At what biaxial strain in the (0001) plane does Ba3ZrRu2O9 (P6_3/mmc) arrive at a density of 7.00 g/cm³, give or take 0.02 g/cm³? The search below answers this with PBEsol calculations in Quantum ESPRESSO. Because runs can only be performed at -3.6, -2.4, -1.2 and 0 %, the question comes down to choosing among these settings.

Starting at 0 %, the calculation returns 6.89 g/cm³. So far the result is too low. Physics offers a guide here: stretching a crystal usually lowers its density. Following that hint, the next run uses -1.2 % and yields 7.00 g/cm³. With that, the target of 7.00 g/cm³ is met within the tolerance, and two runs turned out to be enough.